**AlP (zinc blende): the volume per atom as a function of the biaxial strain in the (001) plane**

This search looks for the biaxial strain in the (001) plane at which the volume per atom of AlP (zinc blende) equals 21.412 Å³, with a tolerance of 0.030 Å³. The calculations are done with GFN1-xTB in tblite. Results can be obtained at -1.6, -0.8, 0, +0.8 and +1.6 %, but not at intermediate settings.

The first run, at 0 %, gives 21.495 Å³.

It is established that stretching a crystal usually gives it more volume. With the value so far too high, the search continues at -0.8 %. The result is 21.325 Å³.

The search ends without a match. Settings -0.8 % and 0 % are neighbours, and their results bracket the target of 21.412 Å³. Neither is within the tolerance. The nearest result is 21.495 Å³, from 0 %. Linear interpolation places the target at about -0.39 %.